The goal here is to find, among 12 crystals of space group P-4m2, one with a density of 4.184 g/cm³, within 0.100 g/cm³. Candidates were calculated one after another with PBE in VASP. The table below gives the mean atomic mass of each candidate, which is known beforehand.

```
candidate,mean atomic mass (u)
ZrSnS4,56.4
TiAl2GaSb4,82.3
Mg4ZnCdAs4,57.5
B4Sb3As,60.4
Li4Ti2SiGeO10,21.3
In6BiSb5,125.6
Al2SbP,51.7
InCuH2O2,35.4
TiAlN2,25.7
LiTlSnP2,78.4
NaLi2AgSe2,50.4
InBSb2,92.3
```

Within crystals of space group P-4m2, the mean atomic mass and the density have mostly risen together in earlier results: a higher mean atomic mass, a higher density. That helps decide where to look.

The search begins with Al2SbP, which gives 3.407 g/cm³. Since the value is too low, the next candidate should have a higher mean atomic mass. That is LiTlSnP2, at 78.4 u, and it yields 4.732 g/cm³. A straight-line estimate through the last two results lands at a mean atomic mass of about 67.4 u. Since B4Sb3As, at 60.4 u, is closest among the rest, it was run next and gave 5.811 g/cm³. The result for B4Sb3As moved away from the target, against the rule of thumb, so the mean atomic mass is not all that matters. The search continues. Since the value is too high, the next candidate should have a lower mean atomic mass. That is ZrSnS4, at 56.4 u, and it yields 4.239 g/cm³. The search is finished: this is the crystal that was sought, found after four runs.